# Finding a target volume per atom among crystals of space group I4mm that contain oxygen

This entry follows a search among 13 crystals of space group I4mm that contain oxygen for a volume per atom of 27.382 Å³, to within 0.300 Å³. Each candidate was calculated in turn with PBEsol in VASP.

The table below gives the mean atomic mass of each candidate, which is known beforehand.

```
candidate         mean atomic mass (u)
HfCdCu2O4                         60.2
BaCaVO4                           41.8
CaLaScO4                          41.1
NaLi2CuO2                         22.1
BaCa3Sb2O                         73.9
Ca3ZrHfO7                         41.8
Sr3ZrHfO7                         53.7
Sr2ZrTi2SnPb2O12                  54.4
KNa2AuO2                          52.3
Ca3HfTiO7                         38.2
Ba3ZrHfO7                         66.1
ZrTiSn2O6                         47.3
Ca3MnReO7                         39.4
```

Earlier results for crystals of space group I4mm that contain oxygen show that those with a higher mean atomic mass mostly have a larger volume per atom. This guides the choice of the next candidate.

A first calculation for Sr2ZrTi2SnPb2O12 yields a volume per atom of 12.995 Å³. The value falls short, which points to a crystal with a higher mean atomic mass. Next is BaCa3Sb2O (73.9 u), giving 27.579 Å³. This crystal meets the target of 27.382 Å³ and is the one we wanted. The search took two runs.